The target is a density of 6.84 g/cm³ for ScFe5 (P6/mmm). A deviation of up to 0.01 g/cm³ is acceptable. We change the pressure and calculate with SevenNet-l3i5 in SevenNet 0.13.0. Keep in mind that only a few settings are available. They are 0, 2, 4 and 6 GPa.

At 0 GPa, the first calculation yields 6.75 g/cm³. The current value is too low. Here the physics helps, since pressure raises the density. The next setting is therefore 4 GPa. It gives 6.94 g/cm³. From the last two runs, a linear estimate gives about 1.9 GPa. The nearest available setting is 2 GPa. It yields 6.85 g/cm³. This value lies within the tolerance. The search ends after three runs.